# Finding the isotropic strain that gives GaS (P6_3/mmc) the wanted volume per atom

The question is at which isotropic strain the volume per atom of GaS (P6_3/mmc) reaches 19.0 Å³, within 0.1 Å³. We answer it with PBEsol calculations in the unnamed plane-wave code. Runs exist for -5.24, -5.1, -2.72, -1.95, -0.65 and 0 %. Those are the only settings we can pick from.

At −0.65 %, the first calculation comes out at 19.9 Å³. The current value is too high. It is known that a stretched lattice has more volume per atom. Following that, the next setting is −1.95 %, with a result of 19.2 Å³. Right direction, not far enough. So we continue to −5.1 % and get 17.4 Å³. We've bracketed the target between −5.1 % and −1.95 %. So we go to −2.72 %, between the two, and get 18.7 Å³. The search ends without a match. Settings −2.72 % and −1.95 % are neighbours, and the target of 19.0 Å³ lies between their results, but neither result is within the tolerance. The closer of the two is −1.95 %, at 19.2 Å³. Drawing a straight line between the two results, the target would be reached at about −2.26 %.